Using SIESTA 5.4.2 with PBEsol, we search for the thickness of a film with (100) faces that brings the density of states near the Fermi level of LaAl3Cu (I4mm) to 0.69 states/eV per atom within 0.01 states/eV per atom. Calculations are available only at 4.3, 6.4, 8.5 and 10.6 Å.

We start at 6.4 Å and obtain 0.66 states/eV per atom.

The value is too low. To learn which way to move, a second run at 8.5 Å is made, giving 0.63 states/eV per atom.

The last step went the wrong way, so 4.3 Å, on the other side, is next. It gives 0.69 states/eV per atom.

This value falls inside the tolerance, which concludes the search.